We look among 10 crystals that contain lead for one with a minimum direct gap of 2.44 eV, to within 0.06 eV. Each candidate is calculated separately with RPBE in GPAW. Before these calculations, all structures had been relaxed with PBEsol.

We already have the mean atomic mass for all candidates, as listed here.

```
candidate                   mean atomic mass (u)
PbZrO3 (P4mm)                               69.3
HgPb2F6 (I4/mmm)                            81.0
TiSnPb2O6 (Pmm2)                            67.7
SnPbO3 (P4mm)                               74.8
ZrTiPb2O6 (R3m)                             64.9
MgPb2SeS2 (P-3m1)                           97.0
CsPbBr3 (cubic perovskite)                 116.0
ZrTiPb2O6 (P4mm)                            64.9
WGePbO6 (P2)                                62.2
HfTiPb2O6 (P4/mmm)                          73.7
```

For crystals that contain lead, previous results indicate that the minimum direct gap mostly falls as the mean atomic mass rises: a higher mean atomic mass tends to mean a smaller minimum direct gap. The choice of candidate follows this trend.

The calculation for PbZrO3, our first candidate, returns 2.72 eV. Since the value is too high, the next choice is SnPbO3, whose mean atomic mass of 74.8 u is higher. It yields 2.35 eV. According to a straight line through the two most recent results, the target corresponds to a mean atomic mass of about 73.5 u. The candidate closest to this value is HfTiPb2O6, with 73.7 u, and it produces 2.40 eV. This crystal meets the target of 2.44 eV within the tolerance, so it is the one we were looking for, found after three runs.